## Finding the pressure that gives SiO2 (rutile) a chosen lattice parameter c

Using PBEsol in SIESTA, we look for the pressure that brings the lattice parameter c of SiO2 (rutile) to 2.686 Å, within 0.002 Å. Only the settings 0, 4, 8 and 16 GPa are available for runs.

The search begins with a run at 16 GPa, giving 2.664 Å.

So far the result is too low, and we know that pressure usually shortens the lattice parameters. That points to 8 GPa as the next setting. It gives 2.679 Å.

A straight line through the last two runs reaches the target at about 4.3 GPa. The nearest available setting is 4 GPa, which gives 2.687 Å.

The result lies within the tolerance, which ends the search after three runs.

The runs mentioned on this page are tabulated below in the sequence they were done.

| pressure (GPa) | c (Å) |
|---|---|
| 16 | 2.664 |
| 8 | 2.679 |
| 4 | 2.687 |